The aim is to find, among 9 crystals that contain hydrogen, one with a density of 4.251 g/cm³, to within 0.050 g/cm³. The density is calculated with SevenNet-0 in SevenNet, one candidate at a time. Listed below is the mean atomic mass of each candidate, known beforehand.

| candidate | structure | mean atomic mass (u) |
|---|---|---|
| ScHF | half-Heusler | 21.65 |
| YHF | half-Heusler | 36.30 |
| HgSnH2O4 | Pmc2_1 | 48.16 |
| KMnH3 | cubic perovskite | 19.41 |
| MnFeH2O4 | Pmc2_1 | 22.10 |
| NaAgH2F4 | C2/m | 26.11 |
| AgHF2 | R-3m | 36.72 |
| CsKPbH6O6 | R3 | 32.08 |
| CrHO2 | Pnma | 21.25 |

Earlier results for crystals that contain hydrogen show that those with a higher mean atomic mass mostly have a higher density, which guides the choice. Candidate one is HgSnH2O4: 6.957 g/cm³. The last result is too high, so a crystal with a lower mean atomic mass comes next: NaAgH2F4, at 26.11 u. It gives 3.240 g/cm³. A straight line through the last two results puts the target at a mean atomic mass of about 32.11 u. Of those left, CsKPbH6O6 comes nearest (32.08 u) and gives 4.233 g/cm³. Close enough to 4.251 g/cm³, so this crystal is the one looked for.